At which biaxial strain in the (001) plane does the minimum direct gap of NaLaTi2O6 (I-42m) reach 2.12 eV, to within 0.01 eV? Calculations with PBEsol in CP2K 2026.2 answer the question. The available runs cover -2.4, -1.2, 0, +1.2 and +2.4 % and nothing in between.

The search opens at 0 %, where the result is 2.04 eV.

That is too low, and a single run does not show which way to go, so a second run follows at −1.2 %. It gives 2.10 eV.

The value moved toward the target without reaching it. Going further on, to −2.4 %, gives 2.12 eV.

This lies close enough to the target to end the search.